Tuning the mean nearest-neighbour distance of Nb3Si (Pm-3n) by biaxial strain in the (111) plane

At which biaxial strain in the (111) plane does the mean nearest-neighbour distance of Nb3Si (Pm-3n) come to 2.6099 Å, to within 0.0020 Å? Calculations with PBEsol in GPAW are used to find out. Settings other than -2.4, -1.2, 0, +1.2 and +2.4 % cannot be run.

The search starts at 0 %, with a result of 2.6020 Å. Given that the present value is too low and that stretching a crystal usually moves its atoms apart, the appropriate next setting is +2.4 %. It gives 2.6185 Å.

A straight line through the last two points meets the target at about +1.1 %, so the next run is at +1.2 %, the nearest available setting. It gives 2.6098 Å. This is within the tolerance, and the search ends.